Finding the biaxial strain in the (001) plane that gives MnIn2O4 (spinel) the wanted volume per atom

Goal: the biaxial strain in the (001) plane that brings the volume per atom of MnIn2O4 (spinel) to 13.569 Å³, within 0.020 Å³. Each run is a calculation with PBE in Quantum ESPRESSO 7.5. Runs are possible only at the following settings: -1.5, -0.75, 0, +0.75 and +1.5 %.

At +1.5 % the result is 13.663 Å³. The value so far is too high. Since stretching a crystal usually gives it more volume, the next run moves to 0 %, which gives 13.495 Å³. The straight line through the two latest points crosses the target at roughly +0.66 %. At +0.75 %, the nearest setting, the value is 13.577 Å³. This lies within the tolerance of the target, so the search ends here.